The task: find one of 11 crystals with the zinc-blende structure whose band gap is 0.50 eV, within 0.05 eV. We calculate candidates one by one with AM05 in VASP.

For each candidate, earlier calculations provide the formation energy. We list these values below.

| candidate | formation energy (eV/atom) |
|---|---|
| SiC | −0.261 |
| HgTe | −0.185 |
| RhGe | 0.077 |
| PtSi | −0.346 |
| HfC | −0.249 |
| SiGe | 0.016 |
| CrSi | 1.195 |
| ZnTe | −0.414 |
| ZrC | −0.185 |
| GeSn | 0.025 |
| MgS | −1.325 |

Earlier results for crystals with the zinc-blende structure show that those with a higher formation energy mostly have a smaller band gap. We use this to guide the choice. We start with ZnTe. The result is 1.26 eV. The result lies above the target. The next candidate needs a higher formation energy. We take SiGe (0.016 eV/atom) and get 0.53 eV. This is the crystal we are looking for, so the search ends.